## Finding the pressure at which NbPb2BiO6 (Pmm2) reaches a wanted minimum direct gap

We look for the pressure at which NbPb2BiO6 (Pmm2) has a minimum direct gap of 1.568 eV (to within 0.030 eV), using r2SCAN+rVV10 in VASP 6.6.1. Runs can be performed at 0, 2, 4 and 6 GPa, but not at any intermediate setting.

Our first run is at 0 GPa and gives 1.793 eV. The first run used an end setting of the range and gave a value that is too high, so only settings on one side remain. We therefore continue with 4 GPa, which gives 1.356 eV.

Drawing a straight line through the latest two points puts the target near 2.1 GPa. At 2 GPa, the closest setting, the result is 1.575 eV. That result meets the target of 1.568 eV within the tolerance, and we stop after three runs.